**Finding the biaxial strain in the (100) plane that gives Hf2CN (P4/mmm) the mean nearest-neighbour distance we want**

The question here is simple: which biaxial strain in the (100) plane gives Hf2CN (P4/mmm) a mean nearest-neighbour distance of 2.305 Å, to within 0.001 Å? We answer it step by step with PET-MAD-S 1.6 calculations in UPET. Runs are possible at 0, +1, +2 and +3 %, and at no other settings in between or beyond these.

A first run at 0 % returns 2.291 Å. With the value currently too low, we can use the fact that stretching a crystal usually moves its atoms apart. This points us to +2 %, which gives 2.305 Å. This is within the tolerance, so the search ends here.